## The strain along [100] under uniaxial stress required for a chosen band gap in CsPbBrCl2 (P4/mmm)

The task is to find the strain along [100] under uniaxial stress that puts the band gap of CsPbBrCl2 (P4/mmm) at 1.39 eV, with a tolerance of 0.01 eV. We calculate with LDA, using FLEUR MaX-R8.1. All structures were first relaxed with PBEsol. The calculations here then started from them. The available settings are -3, -2, -1 and 0 %. There are no runs at any other setting.

At 0 %, the result is 1.47 eV. Too high at an extreme setting means the search can only move one way. The next run uses -2 % and returns 1.35 eV. Draw a straight line through the last two points: it hits the target near -1.3 %. We take -1 %, the closest setting, and get 1.41 eV. So the target of 1.39 eV is bracketed by the neighbours -2 % and -1 %, yet both fall outside the tolerance. That ends the search with no setting found. -1 % is closest, giving 1.41 eV. On a straight line between the two, the target would sit at about -1.3 %.